# Sc3InN4 (R-3m): setting the mean nearest-neighbour distance by changing the biaxial strain in the (0001) plane

For Sc3InN4 (R-3m), the biaxial strain in the (0001) plane is changed until the mean nearest-neighbour distance is 2.193 Å, within 0.002 Å. All runs are done with PET-OMAD-S+D3(BJ) in UPET. Only the values -3, -2, -1 and 0 % can be sampled in the calculations.

At 0 %, the first run gives 2.226 Å. The value so far is too high. We know that stretching a crystal usually moves its atoms apart. The next run therefore used -2 %. It gave 2.204 Å. A straight line through the last two runs reaches the target at about -3.0 %. The nearest available setting is -3 %, which gives 2.194 Å. This value is close enough to the target. The search is complete after three runs.